**A crystal with a given maximum zone-centre phonon frequency without LO shift among crystals that contain germanium**

The task is to find, among 12 crystals that contain germanium, a crystal whose maximum zone-centre phonon frequency without LO shift is 520 cm⁻¹ within 4 cm⁻¹. Each candidate is calculated in turn with Tersoff, using LAMMPS 22 Jul 2025. Table: volume per atom for each candidate, taken from earlier calculations.

```
candidate  structure  volume per atom (Å³)
Si7Ge           Pmm2                20.333
Si5Ge3          Cmm2                20.955
Si5Ge3          P3m1                20.953
SiGe5          I-4m2                22.162
Si11Ge3          R3m                20.556
SiGe            Ama2                21.275
SiGe            R-3m                21.280
SiGe2           Imm2                21.711
SiGe5           P3m1                22.163
Si5Ge           Imm2                20.436
Si3Ge            R3m                20.641
SiGe7          P-4m2                22.273
```

For crystals that contain germanium, earlier results link volume per atom and maximum zone-centre phonon frequency without LO shift: where the volume per atom is larger, the maximum zone-centre phonon frequency without LO shift is mostly lower. This trend guides the choice. The first candidate is SiGe2, with a maximum zone-centre phonon frequency without LO shift of 443 cm⁻¹. Below the target: the next choice is Si5Ge, with a smaller volume per atom of 20.436 Å³, giving 531 cm⁻¹. From a straight line through the two latest results, the target lies at a volume per atom of roughly 20.595 Å³. We take Si11Ge3, with 20.556 Å³, and obtain 529 cm⁻¹. The linear estimate from the last two results places the target near a volume per atom of 21.096 Å³. The closest candidate left is Si5Ge3 (Cmm2) (20.955 Å³), which yields 515 cm⁻¹. Joining the last two results by a straight line gives a volume per atom of about 20.812 Å³. Among those left, Si5Ge3 (P3m1), at 20.953 Å³, is nearest. Its result is 511 cm⁻¹. Against the rule of thumb, Si5Ge3 (P3m1) moved the value away from the target. The volume per atom alone does not decide the outcome. As the result is too low, we proceed to Si3Ge, whose volume per atom of 20.641 Å³ is smaller. The calculation gives 518 cm⁻¹. The search ends with Si3Ge, whose value of 518 cm⁻¹ meets the target of 520 cm⁻¹.